Dependence of the band gap of AgCNO (Cmcm) on pressure

For AgCNO (Cmcm), the pressure that gives a band gap of 1.77 eV within 0.03 eV is determined with r2SCAN+D3(BJ), using VASP. The available settings are limited to 0, 2, 4, 6 and 8 GPa.

The initial calculation is performed at 0 GPa and yields 2.19 eV. The first run was made at one end of the available settings, and its value was too high. Only settings on one side remain, so 4 GPa was run next. It gave 1.83 eV.

The last step went the right way but not far enough, so 6 GPa, further on, is run next. It gives 1.76 eV. This meets the target: at 6 GPa, a value of 1.76 eV is obtained.

The table below lists every run described above, in the order performed.

| pressure (GPa) | band gap (eV) |
|---|---|
| 0 | 2.19 |
| 4 | 1.83 |
| 6 | 1.76 |